Among 14 point defects in crystals that contain scandium, one with a defect formation energy of 8.929 eV, within 0.500 eV, is to be found. Candidates are calculated one by one with PBEsol in VASP 6.6.1.

We start from known values. The outward shift of the neighbours of each candidate has been calculated before, and the table shows the results.

| candidate | crystal structure | defect | mean outward shift of neighbours (Å) |
|---|---|---|---|
| LaScIr4 | F-43m | Sc vacancy, cell of 23 atoms | 0.02 |
| ScPtSb | half-Heusler | Sc-on-Sb antisite, cell of 24 atoms | -0.06 |
| YScAlN3 | P3m1 | Y vacancy, cell of 23 atoms | 0.11 |
| YScNb2O8 | P2 | Nb vacancy (4-fold site), cell of 23 atoms | 0.43 |
| Sc2AlIn2N5 | Imm2 | Sc vacancy (site 2 of 2), cell of 29 atoms | 0.13 |
| YSc5N6 | P-3m1 | Sc vacancy (site 2 of 3), cell of 35 atoms | 0.16 |
| Sc5Al3N8 | P-6m2 | N vacancy (site 4 of 5), cell of 47 atoms | 0.04 |
| YScFe4 | F-43m | Y vacancy, cell of 23 atoms | -0.08 |
| LiScO2 | I4_1/amd | Sc vacancy, cell of 31 atoms | 0.11 |
| ScNbSi2O8 | I-4m2 | Nb-on-Si antisite (site 1 of 2), cell of 36 atoms | 0.16 |
| Sc2Al3InN6 | Cm | N vacancy (next to 2 Al, 2 In and 2 Sc), cell of 35 atoms | 0.02 |
| Sc2GaIn2N5 | R3m | Sc vacancy (site 1 of 2), cell of 29 atoms | 0.14 |
| ScTaZnRe | F-43m | Zn-on-Sc antisite, cell of 32 atoms | -0.05 |
| Sc3Al2InN6 | C2 | Sc-on-Al antisite (site 2 of 2), cell of 36 atoms | 0.08 |

Earlier calculations on point defects in crystals that contain scandium show that the defect formation energy mostly increases with the outward shift of the neighbours. This rule, which we apply only to point defects in crystals that contain scandium, guides the choice.

A calculation for the Nb vacancy in YScNb2O8 comes first and yields 16.855 eV.

Too high. We therefore choose the Sc vacancy in YSc5N6, whose outward shift of the neighbours is smaller (0.16 Å), and find 9.860 eV.

Since the value is too high, we look for a smaller outward shift of the neighbours. The Sc vacancy in Sc2GaIn2N5, at 0.14 Å, gives 9.062 eV.

This crystal meets the requirement, and we stop here after three runs.